Adjusting pressure to reach a target lattice parameter b in TiIr3O8 (C2/m)

The aim is to find the pressure that brings the lattice parameter b of TiIr3O8 (C2/m) to 6.155 Å, to within 0.002 Å. Each run is a calculation with PBEsol in Quantum ESPRESSO. Calculations are available only at 0, 2.5, 5 and 10 GPa.

Starting at 0 GPa, the result is 6.189 Å. The value found up to this point is too high. Pressure usually shortens the lattice parameters, so the search moves to 5 GPa, where the result is 6.171 Å. A linear estimate from the two latest runs gives about 9.4 GPa. Running at 10 GPa, the closest available setting, yields 6.156 Å. This meets the target of 6.155 Å within the tolerance, which ends the search.